We screened 10 films with (11-20) faces for an electron affinity of 2.848 eV, within 0.070 eV, by calculating one candidate at a time with PBEsol in VASP 6.6.1.

For each candidate, the band gap had been obtained in earlier calculations. These values are shown below.

| candidate | crystal structure | film | band gap (eV) |
|---|---|---|---|
| GeSnTeS(11-20) | R3m | 4.2 Å | 1.00 |
| Ge2Sn(11-20) | P-3m1 | 4.2 Å, H-capped | 1.58 |
| NaS(11-20) | P6_3/mmc | 6.7 Å | 1.28 |
| GaInSbP(11-20) | R3m | 8.4 Å | 0.83 |
| AlB2AsP2(11-20) | P3m1 | 6.7 Å | 0.26 |
| AlIn4Sb2P3(11-20) | R3m | 6.4 Å | 0.37 |
| AlAgTe2(11-20) | P3m1 | 8.8 Å | 1.19 |
| Al2Ga2InAs5(11-20) | R3m | 8.1 Å | 0.99 |
| AlCuTe2(11-20) | P3m1 | 8.5 Å | 0.95 |
| CaCdAsBr(11-20) | P-6m2 | 4.8 Å | 1.96 |

Among films with (11-20) faces, a larger band gap had mostly gone with a smaller electron affinity in earlier results, and this was used to select the next candidate. We began with AlIn4Sb2P3(11-20), which gave 4.669 eV. To lower the result, we selected Ge2Sn(11-20), whose band gap of 1.58 eV was larger, and obtained 3.332 eV. The value lay above the target, and the search moved to a larger band gap. The candidate CaCdAsBr(11-20), with a band gap of 1.96 eV, gave 2.850 eV. This value fell within the tolerance, so the crystal was accepted and the search was concluded.